A search was made for the biaxial strain in the (001) plane at which the density of Si5GeC4 (I-4) equals 3.524 g/cm³ to within 0.005 g/cm³, using PBE as implemented in Quantum ESPRESSO. Only the settings -1, -0.5, 0, +0.5 and +1 % can be examined, as the runs are restricted to these values.

The search begins at 0 %, where the value is 3.550 g/cm³. Because stretching a crystal usually lowers its density, a result that is too high points to the side of the range where +0.5 % lies, and the run at that setting gave 3.526 g/cm³. This is close enough to the target of 3.524 g/cm³, and the search ended after two runs.